Using PBEsol in Quantum ESPRESSO 7.5, I searched for the biaxial strain in the (100) plane at which Al2GaN3 (I4/mmm) has a shear modulus of 204 GPa, to within 1 GPa. The available runs cover -2.25, -1.5, -0.75 and 0 % and nothing in between.

At 0 % the result is 196 GPa. My first run used a setting at one end of the available range, and the value came out too low. That left only the settings on one side. I ran -1.5 % next, and it gave 212 GPa. A straight line through the last two runs reaches the target at about -0.75 %. The nearest setting available is -0.75 %, which gives 204 GPa. That is within the tolerance, so I ended the search here after three runs.